Using tblite 0.8.0 with GFN1-xTB, we look for the biaxial strain in the (100) plane at which the mean nearest-neighbour distance of PtS (P4_2/mmc) comes to 2.385 Å, to within 0.002 Å. Sampling is restricted to -3, -1.5, +1.5 and +3 %, with nothing in between.

With +1.5 % as the starting point, the value is 2.371 Å. So far the result is too low. Because stretching a crystal usually moves its atoms apart, the search turns to +3 %. The run there gives 2.384 Å. This falls within the tolerance, so the search for 2.385 Å ends with two runs.